We search 11 crystals that contain oxygen for a longitudinal speed of sound of 5.33 km/s, allowing 0.10 km/s. One candidate at a time is calculated with r2SCAN in the unnamed plane-wave code.

From earlier calculations, the candidates have the following volumes per atom:

```
candidate,structure,volume per atom (Å³)
Y2O3,P-3m1,13.53
BaNb2O6,P-31m,15.62
Ba2ZrHfO6,P4/mmm,14.72
BaSr2CaSb2O,I4mm,31.35
GeSn3O8,C2/m,11.35
Al2InCuO4,P-6m2,10.82
AlBiO3,cubic perovskite,10.61
Lu2MgHfO6,R3,12.42
W3MoO12,Im-3m,13.66
NiO,P4_2/mmc,9.65
Na2TaNbO6,P4/mmm,12.29
```

Earlier results hold a useful trend for crystals that contain oxygen. Their longitudinal speeds of sound mostly fall as their volumes per atom rise, so a larger volume per atom points to a lower longitudinal speed of sound, and this guides the choice. The calculation for Na2TaNbO6, the first candidate, gives 8.03 km/s. This is too high, so the next candidate has a larger volume per atom: BaSr2CaSb2O, at 31.35 Å³. It gives 3.85 km/s. The result is too low. With a smaller volume per atom of 15.62 Å³, BaNb2O6 is next and gives 5.34 km/s. That meets the tolerance. The search ends here after three runs.